### Adjusting biaxial strain in the (100) plane to set the minimum direct gap of Ga3InP4 (Cm)

Calculations with PBEsol in ABINIT 10.8.3 were used to find the biaxial strain in the (100) plane at which the minimum direct gap of Ga3InP4 (Cm) came to 1.066 eV, to within 0.020 eV. Runs were available for 0, +1.2, +2.4 and +3.6 %, and only for these.

The search began at 0 %, which gave 1.131 eV.

The value from the first run was too high. That run had used an extreme setting, so all remaining settings lay on one side of it, and +1.2 % came next, giving 1.015 eV. Between the neighbouring settings 0 % and +1.2 %, the results bracketed the target of 1.066 eV, yet neither lay within the tolerance. The nearer of the two was +1.2 %, at 1.015 eV. Interpolating in a straight line gave about +0.7 % for the target.